**Crystals of space group P-62m: screening for a target maximum zone-centre phonon frequency without LO shift**

Our aim is a crystal with a maximum zone-centre phonon frequency without LO shift of 315.4 cm⁻¹, within 9.0 cm⁻¹, among 13 crystals of space group P-62m. We calculate candidates one after the other with MACE-MPA-0 in MACE 0.3.16.

Earlier calculations give the bulk modulus for each candidate, as the table lists.

\begin{tabular}{lr}
\hline
candidate & bulk modulus (GPa) \\
\hline
ThCdIr & 114.95 \\
PdWGe & 255.35 \\
MnCoP & 146.93 \\
CoMoSi & 261.78 \\
VFeB & 218.22 \\
Al2Ir & 183.35 \\
Ti3Co3Si2Pb & 132.91 \\
Ti3Co3Si2Sn & 161.18 \\
Hf3As2S3 & 87.60 \\
Zr3Al3Cu2Pt & 114.83 \\
Sc6TiTe2 & 53.43 \\
Ti3Co3Si2Ge & 181.76 \\
BaLiP & 37.89 \\
\hline
\end{tabular}

The search relies on earlier results for crystals of space group P-62m, in which a higher bulk modulus mostly comes with a higher maximum zone-centre phonon frequency without LO shift.

First we calculate VFeB and obtain 475.8 cm⁻¹. The last value lies above the target, so the next candidate needs a lower bulk modulus. We choose Hf3As2S3 (87.60 GPa), which gives 335.2 cm⁻¹. The linear estimate through the last two points is a bulk modulus of 69.21 GPa. The nearest candidate still open is Sc6TiTe2, with 53.43 GPa. The result is 184.6 cm⁻¹. This report ends the search with no match. The results and the search rule narrow the bulk modulus of the wanted crystal to a range from 53.43 GPa to 87.60 GPa. The candidates we have not yet tried all lie outside that range. Of the results we have, Hf3As2S3's 335.2 cm⁻¹ comes closest.